Using PBE in the unnamed plane-wave code, the formation energy is calculated for one candidate after another, in order to find which of 16 crystals that contain sodium reaches -1.75 eV/atom within 0.05 eV/atom. The volume per atom of each candidate is known from earlier calculations and is listed below.

| candidate | volume per atom (Å³) |
|---|---|
| NaCr2S4 (P2/m) | 20.096 |
| NaLuTi2O6 (Amm2) | 11.857 |
| Na3TaSe4 (I-43m) | 26.650 |
| NaSbSe2 (Pmmn) | 26.299 |
| NaLiSb2Se4 (P2_1/m) | 25.873 |
| Na3LiC2O6 (Cm) | 12.146 |
| Na4SiGeS6 (Cm) | 25.184 |
| Na3TlTe3 (Pm-3m) | 35.920 |
| NaCuCl2 (P3m1) | 24.319 |
| Na4GeCS6 (Cm) | 24.432 |
| Na2Nb2S3O3 (R3) | 17.094 |
| NaSc3HgSbAs3 (R3m) | 28.989 |
| NaBiO2 (C2/m) | 18.074 |
| Na3LiFe4Se8 (P1) | 26.069 |
| Na4SiGeS5O (Cm) | 23.252 |
| Na2CdSi (F-43m) | 21.137 |

The choice is guided by earlier results for crystals that contain sodium: where the volume per atom is larger, the formation energy is mostly higher as well.

The first crystal calculated is NaLiSb2Se4, with a result of -0.62 eV/atom.

The value is too high. Taking Na2Nb2S3O3 next, whose volume per atom is 17.094 Å³ and thus smaller, gives -1.57 eV/atom.

As the value exceeds the target, the next candidate should have a smaller volume per atom. This is Na3LiC2O6, at 12.146 Å³, which gives -1.75 eV/atom.

As this agrees with the target value of -1.75 eV/atom within the tolerance, this crystal is the one sought.